## A crystal with a chosen work function from among films that contain silicon

This section follows a search among 9 films that contain silicon for a work function of 4.232 eV, within 0.030 eV, in which the candidates are calculated one at a time with r2SCAN in GPAW. Earlier calculations provide the mean nearest-neighbour distance for every candidate, as collected below.

| candidate | crystal structure | film | mean nearest-neighbour distance (Å) |
|---|---|---|---|
| NbSi2(0001) | P6_222 | 8.8 Å | 2.571 |
| CrSi2(0001) | P6_422 | 8.4 Å | 2.389 |
| HfVSi(100) | P4/nmm | 5.4 Å | 2.569 |
| WMoSi3Ge(010) | Amm2 | 4.6 Å | 2.524 |
| CoSi2(111) | fluorite | 12.3 Å | 2.289 |
| BSi2As(110) | I-42d | 5.4 Å | 2.040 |
| HfSiSe(100) | P4/nmm | 9.0 Å | 2.647 |
| ZrTiSi2Ge2(100) | C2 | 8.7 Å | 2.570 |
| NaAlSi(100) | P4/nmm | 6.2 Å | 2.707 |

Earlier results for films that contain silicon show that those with a larger mean nearest-neighbour distance mostly have a smaller work function. This guides the choice among the candidates.

The search starts with NaAlSi(100), and the result is 3.871 eV. Since the result falls short of the target, we turn to a smaller mean nearest-neighbour distance and take WMoSi3Ge(010), with 2.524 Å, which gives 4.397 eV. On a linear estimate from the last two results, the target corresponds to a mean nearest-neighbour distance of roughly 2.581 Å. The closest remaining candidate is NbSi2(0001), at 2.571 Å, which yields 3.990 eV. Taking the last two results as lying on a straight line, one expects the target near a mean nearest-neighbour distance of 2.543 Å. We therefore calculate HfVSi(100), whose mean nearest-neighbour distance of 2.569 Å is the closest left, and obtain 4.185 eV. With the value of 4.185 eV for HfVSi(100) as the nearest result, the search has reached its end. What has been computed so far, read together with the rule that shaped the search, requires a mean nearest-neighbour distance between 2.524 Å and 2.569 Å. Among the candidates still untried, none has a mean nearest-neighbour distance in that range.